The question addressed here is at which pressure the density of W3MoS8 (Imm2) reaches 7.39 g/cm³, within 0.04 g/cm³, and calculations with Quantum ESPRESSO at the rev-vdW-DF2 level are used to answer it. Only the settings 0, 2, 4 and 8 GPa are accessible to the calculations, which restricts the comparison to these points.

Starting at 8 GPa, one obtains 7.73 g/cm³.

The result so far was too high, and since pressure raises the density, the next run used 2 GPa, which gave 7.21 g/cm³.

Linear estimation from the two most recent results places the target near 4.1 GPa. The closest setting on offer is 4 GPa, where the result is 7.41 g/cm³.

This lies within the tolerance, and the search ended there.